Among 13 crystals that contain ruthenium, we look for a mean nearest-neighbour distance of 2.74 Å with a tolerance of 0.03 Å. The mean nearest-neighbour distance of each candidate is calculated with PET-OMat-S in UPET, one at a time. The mean atomic mass is known for all candidates and is given below.

```
candidate	mean atomic mass (u)
La2Fe3Ru3Si4 (P2/m)	71.7
LaSc2RuO6 (R3)	42.6
GdRu2Pb2 (I4/mmm)	154.8
CuRuSi2 (P4/mmm)	55.2
IrRu3O8 (P2/m)	52.0
Ru4Si3Ge (R3)	70.1
Mn3RuTe8 (R-3)	107.2
RuP2 (Pnnm)	54.3
FeRu2Pb (Heusler)	116.3
AlRu2W (Heusler)	103.2
HgRu3C (Pm-3m)	103.2
NiPtRuSi6 (Imm2)	58.2
CoIrRuSi6 (I4mm)	57.9
```

The choice is guided by earlier results for crystals that contain ruthenium. In these, the crystals with a higher mean atomic mass mostly also have a larger mean nearest-neighbour distance.

The first candidate is HgRu3C. Its mean nearest-neighbour distance comes out as 2.22 Å.

The value is short of the target, so a crystal with a higher mean atomic mass comes next. For GdRu2Pb2, with 154.8 u, the result is 2.82 Å.

The value exceeds the target, so a crystal with a lower mean atomic mass comes next. For FeRu2Pb, with 116.3 u, the result is 2.74 Å.

This matches the target of 2.74 Å within the tolerance, so this crystal is the one we are looking for.